This work finds, by PBE+D3(BJ) calculations with VASP, the strain along [111] under uniaxial stress for which the mean nearest-neighbour distance of KMgH3 (cubic perovskite) equals 2.135 Å to within 0.001 Å. Runs are available at -2.25, -1.5, -0.75 and 0 % and at no intermediate values.

Starting from 0 %, the result is 2.140 Å. The value so far is too high. Since stretching a crystal usually moves its atoms apart, the next run uses -0.75 % and gives 2.135 Å. This lies within the tolerance of the target, so the search ends after two runs.